We calculate the band gap of 10 crystals of space group I4mm that contain oxygen one by one with LDA in GPAW 26.7.0 until one lands within 0.1 eV of 1.3 eV. We relax all structures with PBE before these calculations.

The mean atomic mass is known beforehand for each candidate:

```
candidate  mean atomic mass (u)
AlBiTeO2                  79.11
LaMgAlO4                  36.31
TaNbO5                    50.55
InBiTeO2                  96.68
SrTi2PbO6                 48.65
NbWO5                     50.96
LaLuMgO4                  57.45
SrMgTi2O6                 30.37
CaYAlO4                   31.42
ZrWO5                     50.72
```

For crystals of space group I4mm that contain oxygen, earlier results link a higher mean atomic mass to a smaller band gap in most cases, and the search follows this trend.

1. The first calculation, for SrMgTi2O6, returns a band gap of 2.5 eV.
2. Above target. Next comes TaNbO5, with a higher mean atomic mass (50.55 u), and the result is 1.2 eV.

That value meets the target, which identifies this crystal and ends the search.